At which strain along [110] under uniaxial stress does the uniaxial stress of BP (zinc blende) come to 7.357 GPa, within 0.800 GPa? Calculations with r2SCAN in the unnamed code answer this. Results are available for -2, -1, +1 and +2 %, and nowhere in between.

Starting at +1 % gives a value of 3.886 GPa. The value so far is too low. Since more stretching needs more tensile stress, the next run uses +2 %, which gives 7.545 GPa. Since this lies within the tolerance of the target, no further runs are needed.